Task: determine the biaxial strain in the (001) plane for which the volume per atom of Cu2AgPt (P2/m) equals 13.59 Å³ to within 0.02 Å³, using PBEsol calculations in VASP 6.6.1. Calculations can only be run at the following settings: -1, 0, +1 and +2 %.

A first calculation at 0 % yields 13.77 Å³. The current result is too high. Given that stretching a crystal usually gives it more volume, -1 % is the sensible next choice, and it yields 13.60 Å³. The target of 13.59 Å³ is met at -1 % (13.60 Å³), after two runs.